Which of these 11 crystals of space group R3m has a mean nearest-neighbour distance of 2.1950 Å, within 0.0400 Å? We calculate the mean nearest-neighbour distance with r2SCAN+rVV10 in VASP 6.6.1, one candidate at a time. To guide the search we use the mean atomic mass, already known for each candidate and listed below.

```
candidate    mean atomic mass (u)
Ge2C3                        36.3
Al2SbP                       51.7
GeSb2Te2Se2                 104.2
Si4Ge4Sn3C3                  56.8
SiPbTeC                      93.7
TaTeS                       113.5
Sn2C3                        54.7
Si2C3                        18.4
GaInTe2                     109.9
BiSbTe2Se                   133.0
GaInSe2                      85.6
```

Among crystals of space group R3m, a higher mean atomic mass has mostly gone with a larger mean nearest-neighbour distance in earlier results. This tells us where to look first.

For Ge2C3, our first candidate, the calculation gives 1.7719 Å.

The result is below the target, so the next candidate should have a higher mean atomic mass. We take GaInSe2, whose mean atomic mass is 85.6 u, and get 2.5570 Å.

Fitting a straight line through the last two points, we aim for a mean atomic mass of about 62.9 u. That leads us to Si4Ge4Sn3C3 (56.8 u), which gives 2.2088 Å.

This result agrees with 2.1950 Å within the tolerance, and the search ends with this crystal after three runs.